**Reaching a set maximum zone-centre phonon frequency without LO shift in CsRbH2 (P4/mmm) by varying the biaxial strain in the (110) plane**

I looked for the biaxial strain in the (110) plane at which the maximum zone-centre phonon frequency without LO shift of CsRbH2 (P4/mmm) hits 707 cm⁻¹ (tolerance 2 cm⁻¹), using PBEsol in Quantum ESPRESSO 7.5. Runs are only available at -2.4, -1.2, 0, +1.2 and +2.4 %.

A first run at 0 % gives 717 cm⁻¹. Too high, but one run can't show which way to move. A second run at −1.2 %: 727 cm⁻¹. A linear estimate from the last two runs points to about +1.2 %, so I ran the nearest setting, +1.2 %: 707 cm⁻¹. That is within the tolerance, so the search stops here.